We search 14 crystals of two elements for a maximum atomic spin moment of 0.7 μB, within 0.1 μB. Candidates are calculated one by one with optB88-vdW in SIESTA. Earlier calculations give the density of states near the Fermi level of each candidate:

| candidate | structure | DOS within 0.2 eV of the Fermi level (states/eV per atom) |
|---|---|---|
| FePd3 | Cu3Au type | 0.9 |
| CoNi | R-3m | 1.1 |
| TiCl3 | R-3 | 0.7 |
| NiPt3 | Cu3Au type | 1.7 |
| FeCo3 | Cu3Au type | 1.1 |
| FePt3 | Cu3Au type | 1.1 |
| MnAu2 | I4/mmm | 0.3 |
| CoCu | P3m1 | 0.7 |
| MnPd | CsCl type | 0.6 |
| MnGa | P4/mmm | 0.5 |
| ZnFe | CsCl type | 1.0 |
| CuCl2 | R-3m | 1.1 |
| CoAg3 | Cu3Au type | 1.4 |
| MnO | rock salt | 0.5 |

A guide for crystals of two elements: when the density of states near the Fermi level is higher, the maximum atomic spin moment is mostly smaller. Earlier results show this.

The first candidate is CoAg3. Its maximum atomic spin moment comes out as 1.6 μB.

The value is too high. Next comes NiPt3, whose density of states near the Fermi level is higher, at 1.7 states/eV per atom. It gives 0.8 μB.

This crystal fits. No further candidate is needed.